Which of the 10 crystals that contain selenium has a band gap of 4.08 eV, within 0.10 eV, is found by calculating candidates in turn with GLLB-SC in GPAW 26.7.0. The crystal structures had been relaxed with PBEsol beforehand.

For each candidate, the mean atomic mass is already available:

\begin{tabular}{lrr}
\hline
candidate & structure & mean atomic mass (u) \\
\hline
Zn6Cd2TeSeS6 & Pm & 63.50 \\
Cd2SeS & R3m & 83.96 \\
Zn5CdSe6 & P3m1 & 76.09 \\
Cd2Sn2SeS3 & Cm & 79.67 \\
Hf2Sn2SeS7 & P1 & 74.82 \\
Hg3PbTe2Se2 & Cm & 152.76 \\
Cd2TeSe & P3m1 & 107.85 \\
MgScSe2I & I-4m2 & 70.82 \\
Mg4TeSe3 & Cm & 57.72 \\
ZnCdTeSe & R3m & 96.09 \\
\hline
\end{tabular}

Among crystals that contain selenium, a higher mean atomic mass has mostly gone with a smaller band gap in earlier results. The search uses this as a guide.

The first candidate is Cd2SeS. Its band gap comes out at 1.70 eV. Too low. Next is a crystal with a lower mean atomic mass, namely Mg4TeSe3 (57.72 u), which gives 4.12 eV. This crystal meets the target 4.08 eV within the tolerance, so it is the one sought. The search ends after two runs.